Target surface energy: a search among films with (10-11) faces

The question is which of 11 films with (10-11) faces has a surface energy of 0.41 J/m², within 0.04 J/m². We calculate the surface energy one candidate at a time with PET-OMAD-S in UPET 0.3.1. We already have the mean nearest-neighbour distance of every candidate from earlier calculations. The table sums it up.

```
candidate	crystal structure	film	mean nearest-neighbour distance (Å)
BaCd2Sb2(10-11)	P-3m1	3.7 Å	2.9135
InAuSn(10-11)	R-3m	8.0 Å	2.7366
Pt3Te4(10-11)	R-3m	10.3 Å	2.6176
Mg(10-11)	R-3m	11.0 Å	3.1219
Li3Al2(10-11)	R-3m	11.1 Å	2.7126
In4Te3(10-11)	R-3m	11.1 Å	2.9658
LaAu2(10-11)	P6/mmm	8.1 Å	2.8839
SnSb2Te2S2(10-11)	R-3m	3.5 Å	2.6591
Li2ZrN2(10-11)	P-3m1	5.0 Å	2.0525
Mo2O3(10-11)	R-3c	9.7 Å	1.9880
SrMg2As2(10-11)	P-3m1	6.8 Å	2.7176
```

For films with (10-11) faces, earlier results point to a trend: as the mean nearest-neighbour distance goes up, the surface energy mostly goes down. So a larger mean nearest-neighbour distance suggests a lower surface energy, and we pick accordingly.

We start with Pt3Te4(10-11). Its surface energy is 0.90 J/m². The result is above target, so a larger mean nearest-neighbour distance is called for. In4Te3(10-11) has 2.9658 Å and comes out at 0.35 J/m². Linear estimate from the last two results: a mean nearest-neighbour distance of about 2.9278 Å. Among the candidates left, BaCd2Sb2(10-11) is closest (2.9135 Å) and gives 0.37 J/m². This crystal fits the requirement, which wraps up the search after three runs.